The question addressed is at which biaxial strain in the (0001) plane the density of YB2 (P6/mmm) comes to 4.93 g/cm³, within 0.02 g/cm³. It is answered with PET-MAD-S 1.6 calculations in UPET 0.3.1. Runs are restricted to -2, -1, 0, +1 and +2 %.

At 0 %, a value of 5.00 g/cm³ is obtained in the first run. Because stretching a crystal usually lowers its density, and the value so far is too high, the search was moved to +2 %. A value of 4.84 g/cm³ was found. From a straight line through the two most recent results, the target is expected near +0.9 %. At +1 %, the closest available setting, 4.92 g/cm³ is obtained. This lies within the tolerance of the target, and the search is stopped here.